# Transverse strain of SrI2 (Pnma) as a function of strain along [100] under uniaxial stress

At which strain along [100] under uniaxial stress does the transverse strain of SrI2 (Pnma) reach -0.41 %, within 0.04 %? Calculations with PBE in VASP answer this. Values are available at -1.5, -0.75, +0.75 and +1.5 %. Other settings have no entries.

The search begins at -1.5 %, with a result of 0.46 %. Because a crystal that is stretched in one direction usually shrinks across it, a value that is too high calls for a move to -0.75 %. The run with -0.75 % gives 0.22 %. A linear estimate from the last two runs gives about +1.22 %. We run at the nearest setting, +1.5 %, and get -0.39 %. This matches the target of -0.41 % within the tolerance. The search stops after three runs.